### Screening crystals that contain silicon by bulk modulus

This search goes through 8 crystals that contain silicon to find one with a bulk modulus of 150.1 GPa within 6.0 GPa. Candidates are calculated one by one using RPBE in GPAW 26.7.0. Earlier calculations give the volume per atom for each of the candidates, as listed below.

```
candidate           volume per atom (Å³)
SiSn (zinc blende)                 28.59
SiGe (P-6m2)                       22.55
NiSi2 (fluorite)                   13.76
GeSiC2 (P4/mmm)                     9.67
SiGeSn2 (P-4m2)                    29.70
SiGe (zinc blende)                 22.58
SiC (rock salt)                     8.52
Si3As4 (P-43m)                     22.76
```

We can use a trend from earlier results here. For crystals that contain silicon, those with a larger volume per atom mostly have a lower bulk modulus.

First we calculate SiGeSn2 and get 46.4 GPa. To bring the result up, we choose SiGe (P-6m2), whose volume per atom of 22.55 Å³ is smaller. Its result is 70.0 GPa. The value is below the target, so we go to a smaller volume per atom. NiSi2, with 13.76 Å³, gives 138.0 GPa. A linear estimate from the last two results points to a volume per atom of roughly 12.20 Å³. The closest candidate left is GeSiC2, at 9.67 Å³, which gives 190.7 GPa. The search stops here with no hit. Judging from the results and the selection rule, the volume per atom of the wanted crystal should lie between 9.67 Å³ and 13.76 Å³, and no candidate left on the list has a volume per atom in that window. For reference, the nearest value came from NiSi2: 138.0 GPa.